This section searches 11 crystals of three elements for a minimum direct gap of 3.118 eV within 0.100 eV. Each candidate is calculated in turn with revTPSS in VASP 6.6.1. We use crystal structures that were relaxed beforehand with PBEsol. Each candidate comes with a known mean atomic mass, collected in the table below.

```json
[
  {"candidate": "Ga2InAs3", "structure": "Cmc2_1", "mean atomic mass (u)": 79.84},
  {"candidate": "ZrSiO4", "structure": "Ima2", "mean atomic mass (u)": 30.55},
  {"candidate": "Pb5SeS4", "structure": "Immm", "mean atomic mass (u)": 124.32},
  {"candidate": "CsPbBr3", "structure": "Pnma", "mean atomic mass (u)": 115.96},
  {"candidate": "Ga3AlN4", "structure": "Amm2", "mean atomic mass (u)": 36.52},
  {"candidate": "YH2F", "structure": "P4/mmm", "mean atomic mass (u)": 27.48},
  {"candidate": "Al3In2Sb5", "structure": "R3m", "mean atomic mass (u)": 91.94},
  {"candidate": "GaAlP2", "structure": "R3m", "mean atomic mass (u)": 39.66},
  {"candidate": "AlIn2As3", "structure": "Imm2", "mean atomic mass (u)": 80.23},
  {"candidate": "TiSiO4", "structure": "Ima2", "mean atomic mass (u)": 23.32},
  {"candidate": "MgZnO2", "structure": "R-3m", "mean atomic mass (u)": 30.42}
]
```

Earlier results establish a rule that holds for crystals of three elements: as the mean atomic mass rises, the minimum direct gap mostly falls. This rule steers the search.

The search starts at Ga3AlN4, whose minimum direct gap is 2.102 eV. This is too low, so we turn to a crystal with a lower mean atomic mass: TiSiO4, with 23.32 u, which gives 3.887 eV. A linear estimate from the last two results places the target near a mean atomic mass of 29.01 u. The nearest remaining candidate is MgZnO2 (30.42 u), which yields 2.959 eV. The value falls short of the target, so we move to YH2F, whose mean atomic mass of 27.48 u is lower. It gives 3.136 eV. This crystal meets the target of 3.118 eV, and the search stops.